Which of the crystals of space group P3m1 has the wanted effective hole mass

I looked for an effective hole mass of 0.470 mₑ, within 0.050 mₑ, among 9 crystals of space group P3m1. Each candidate was calculated in turn, using LDA in GPAW. All crystal structures come from an earlier relaxation with r2SCAN+rVV10. Here is the band gap of each candidate from earlier calculations.

| candidate | band gap (eV) |
|---|---|
| GeBi3SbTe7 | 0.41 |
| MgZrGe2O5 | 0.93 |
| ScGe2SbS5 | 0.80 |
| SnPBr | 0.50 |
| Ge2BiSbTe5 | 0.47 |
| W4Te7Se | 0.52 |
| ScGe2SbSe5 | 0.65 |
| InGeBi3Se7 | 0.51 |
| W2Mo2Se7S | 0.54 |

Among crystals of space group P3m1, a larger band gap mostly goes with a larger effective hole mass. That guides the choice here.

MgZrGe2O5 came first, with a result of 3.976 mₑ. That is too high, so I picked a crystal with a smaller band gap: Ge2BiSbTe5, at 0.47 eV. It gave 0.107 mₑ. A linear estimate from the last two results points to a band gap near 0.51 eV. The closest remaining candidate is InGeBi3Se7 (0.51 eV). The result was 0.481 mₑ. That matches 0.470 mₑ within the tolerance. This is the one. It took three runs.